At which pressure does the volume per atom of NiSi3P4 (I-42m) reach 16.76 Å³, within 0.04 Å³? Calculations with MACE-MPA-0 in MACE answer this. Only the settings 0, 2, 4 and 6 GPa are available for a run, and the search stays within them.

Starting at 0 GPa, we find 17.35 Å³. So far the value is too high. We know that pressure lowers the volume per atom. This points to 2 GPa as the next setting, and it yields 17.03 Å³. Drawing a straight line through the last two results, we expect the target at about 3.7 GPa. The closest setting we can use is 4 GPa, which yields 16.75 Å³. That is close enough to the target of 16.76 Å³, and the search ends here.